Selecting from crystals of space group P-43m that contain arsenic a crystal of given bulk modulus

Which of 10 crystals of space group P-43m that contain arsenic attains a bulk modulus of 56.1 GPa, within a tolerance of 3.0 GPa? Candidates are calculated in turn, at the PBEsol level in VASP. For each candidate the mean nearest-neighbour distance has been computed before, and the results are set out here.

<table>
<tr><th>candidate</th><th>mean nearest-neighbour distance (Å)</th></tr>
<tr><td>In4SbAs3</td><td>2.6721</td></tr>
<tr><td>Li4Zn4AsP3</td><td>2.4711</td></tr>
<tr><td>B4SbAs3</td><td>2.1073</td></tr>
<tr><td>Mg4Ag4Sb3As</td><td>2.7537</td></tr>
<tr><td>Al3InAs4</td><td>2.4863</td></tr>
<tr><td>Li4Mg4AsP3</td><td>2.5973</td></tr>
<tr><td>Ga4Sb3As</td><td>2.5535</td></tr>
<tr><td>B4AsP3</td><td>1.9769</td></tr>
<tr><td>AlB3As4</td><td>2.1569</td></tr>
<tr><td>In4As3N</td><td>2.3859</td></tr>
</table>

Earlier results for crystals of space group P-43m that contain arsenic show that those with a larger mean nearest-neighbour distance mostly have a lower bulk modulus, and this guides the choice of candidate.

For B4AsP3, the first crystal calculated, the bulk modulus is 161.9 GPa. The next candidate, In4SbAs3, has a larger mean nearest-neighbour distance, namely 2.6721 Å, since the last result was too high. Its value is 51.8 GPa. Joining the last two results by a straight line suggests a mean nearest-neighbour distance near 2.6449 Å. Among those left, Li4Mg4AsP3 (2.5973 Å) is the nearest and gives 54.3 GPa. The target of 56.1 GPa is matched to within the tolerance, and the search among the crystals stops here.